**Which pressure gives SrFe2As2 (I4/mmm) the right mean nearest-neighbour distance**

We want to find the pressure at which SrFe2As2 (I4/mmm) has a mean nearest-neighbour distance of 2.4419 Å, give or take 0.0030 Å. To get there, we run r2SCAN in GPAW 26.7.0. We can only run it at 0, 2.5, 5 and 10 GPa, so those are the settings to pick from.

We start at 0 GPa and get 2.4945 Å. So far the result is too high. The physics helps here: pressure usually brings the atoms closer together. Following that, we pick 5 GPa, which comes out at 2.4647 Å.

A straight line through the last two runs hits the target at about 8.8 GPa. The nearest setting we can use is 10 GPa, which gives 2.4430 Å. That's within the tolerance of the target, so we can stop here.